**A screen of films with (100) faces for a chosen ionisation energy**

The task was to find a crystal with an ionisation energy of 5.10 eV, within 0.20 eV, among 14 films with (100) faces. Calculations used HSEsol in the unnamed code, one crystal after another. The crystal structures had been relaxed with PBEsol before these calculations. The table shows the band gap of the candidates, as found in earlier calculations.

```
candidate	crystal structure	film	band gap (eV)
K5Ba2Sb3(100)	I4/mmm	11.6 Å	0.7
YSc2InN4(100)	I-4m2	11.6 Å	1.9
Hf2Ti2SeO7(100)	–	12 Å, Se at the surface	2.3
Al2GaInN4(100)	I-4	11.4 Å	1.0
Zn3CdO4(100)	–	11 Å, Cd at the surface	2.1
Zn5TeSe4(100)	I-4m2	6.1 Å	2.4
TiO2(100)	P2_1/c	4.7 Å	3.9
Sr2Fe2Se2OF2(100)	I4/mmm	4.0 Å	1.8
HgSO4(100)	Pmn2_1	9.8 Å	3.1
Zn5Se2S3(100)	C2	17.3 Å	2.3
MgZn3O4(100)	–	11 Å, Mg at the surface	3.0
YSc2In2N5(100)	C2/m	18.7 Å	0.2
Sc4InN5(100)	C2/m	13.8 Å	0.5
ZnO(100)	–	11 Å, Zn at the surface	2.6
```

We relied on a trend seen in films with (100) faces. Where the band gap was larger, the ionisation energy was mostly higher too. The next candidate was picked on that basis.

First came HgSO4(100). Its ionisation energy was 8.73 eV. Above the target. A crystal with a smaller band gap was needed. We took K5Ba2Sb3(100) (0.7 eV), which gave 2.66 eV. A linear estimate placed the target at a band gap of about 1.7 eV. Among the remaining crystals, Sr2Fe2Se2OF2(100) was closest at 1.8 eV. It came out at 5.15 eV. That result lay within the tolerance. This was the crystal looked for, found after three runs.